This report tracks a search for the biaxial strain in the (001) plane that brings the band gap of CaSe (rock salt) to 3.460 eV within 0.008 eV, using G0W0@PBEsol in VASP. Structures come from an earlier relaxation with PBEsol. At present, runs can be done only at -1, 0, +1 and +2 %.

We start at 0 % and obtain 3.523 eV. The value is too high, but a single run cannot tell which way to move. At +1 % we get 3.568 eV.

The last two runs, joined by a straight line, point to about -1.4 %. The nearest setting available is -1 %, which gives 3.456 eV. This is close enough to the target, and the search ends after three runs.

The runs described above are collected below in the order they were carried out.

| strain (%) | band gap (eV) |
|---|---|
| 0 | 3.523 |
| 1 | 3.568 |
| -1 | 3.456 |